The aim is to find, among 8 films with (0001) faces that contain nitrogen, a crystal whose ionisation energy is 6.48 eV to within 0.10 eV. Candidates were calculated one after another using HSE06 in VASP. The geometries were taken from an earlier relaxation performed with PBEsol.

For each candidate, the band gap has already been calculated. These values are collected below.

<table>
<tr><th>candidate</th><th>crystal structure</th><th>film</th><th>band gap (eV)</th></tr>
<tr><td>Ba9Sc2GaN9(0001)</td><td>–</td><td>8 Å, Sc at the surface</td><td>1.1</td></tr>
<tr><td>Ge3N4(0001)</td><td>P6_3/m</td><td>6.2 Å</td><td>2.3</td></tr>
<tr><td>Ba9GaIn2N9(0001)</td><td>–</td><td>8 Å, In at the surface</td><td>1.4</td></tr>
<tr><td>Ge15As2N18(0001)</td><td>–</td><td>8 Å, As at the surface</td><td>2.0</td></tr>
<tr><td>Ge15Sb2N18(0001)</td><td>–</td><td>8 Å, Sb at the surface</td><td>1.3</td></tr>
<tr><td>Ba3GaN3(0001)</td><td>–</td><td>8 Å, Ga at the surface</td><td>1.4</td></tr>
<tr><td>Si3N4(0001)</td><td>P6_3/m</td><td>7.3 Å</td><td>3.2</td></tr>
<tr><td>Ba9Al2GaN9(0001)</td><td>–</td><td>8 Å, Al at the surface</td><td>1.4</td></tr>
</table>

Within films with (0001) faces that contain nitrogen, the band gap and the ionisation energy have mostly risen together in earlier results, those with a larger band gap having a higher ionisation energy. The next candidate is chosen accordingly. The value obtained for Ba9GaIn2N9(0001), the starting candidate, is 3.51 eV. The value lies below the target. Ge3N4(0001), whose band gap is larger at 2.3 eV, is therefore calculated next and gives 7.05 eV. Linear estimate from the last two points: target at a band gap of about 2.2 eV. Closest remaining candidate: Ge15As2N18(0001), at 2.0 eV. Result: 6.34 eV. No untried candidate has a band gap in the range from 2.0 eV to 2.3 eV, which is where the results so far and the guiding rule place the wanted crystal. The search therefore stops here. The nearest value obtained was 6.34 eV, for Ge15As2N18(0001).